To find a crystal among 11 crystals that contain lithium whose elastic constant C33 is 183.7 GPa, within 8.0 GPa, we run PBEsol calculations in the unnamed plane-wave code for one candidate at a time. Earlier calculations give the mean nearest-neighbour distance for every candidate, as listed in the following table.

```
candidate          mean nearest-neighbour distance (Å)
LiNi8 (I4/mmm)                                   2.430
LiPbN (P4_2/mmc)                                 2.126
Li2NbVO6 (R-3)                                   1.904
Li7NbO6 (R3)                                     1.919
LiRhO2 (R-3m)                                    2.079
LiYGe (P6_3mc)                                   2.692
Li7SbO6 (R3)                                     1.919
LiMg2InS4 (I-42m)                                2.436
LiInTe2 (I-42d)                                  2.744
LiScGe (P6_3mc)                                  2.595
Li4CuAuSb2 (R3m)                                 2.715
```

In earlier results for crystals that contain lithium, the mean nearest-neighbour distance and the elastic constant C33 mostly move in opposite directions, those with a larger mean nearest-neighbour distance having a lower elastic constant C33. We follow this trend in choosing.

The first candidate is LiRhO2, and its elastic constant C33 comes out as 162.1 GPa. Since the result is too low, we move to Li7NbO6, whose mean nearest-neighbour distance of 1.919 Å is smaller. Its result is 178.1 GPa. This is the crystal that was sought, so the search ends here.